# Search among crystals of space group Cmmm for a chosen density

r2SCAN calculations in VASP 6.6.1 are used to find, among 10 crystals of space group Cmmm, one with a density of 5.516 g/cm³. A result within 0.200 g/cm³ counts as a match. Candidates are calculated one by one.

The mean atomic mass is available for all candidates before the search. The list follows.

| candidate | mean atomic mass (u) |
|---|---|
| ReWO6 | 58.3 |
| LaNbO4 | 49.3 |
| TaNbAl6 | 54.5 |
| CaZn2Cu3 | 60.2 |
| CdSn2Pb3Se6 | 120.4 |
| SnPb3Se4 | 132.0 |
| TiNbIr2O8 | 54.4 |
| Al4CoNiPt2 | 77.0 |
| CaCu2Pt3 | 125.4 |
| YAlIn2N4 | 50.2 |

The choice is guided by earlier results for crystals of space group Cmmm. In these, a higher mean atomic mass mostly comes with a higher density.

The first run is for ReWO6. Its density is 6.514 g/cm³.

Above the target. The search turns to LaNbO4, whose mean atomic mass is 49.3 u, a lower value. Its result is 5.549 g/cm³.

The search ends with this crystal, after two runs. Its result is within the tolerance.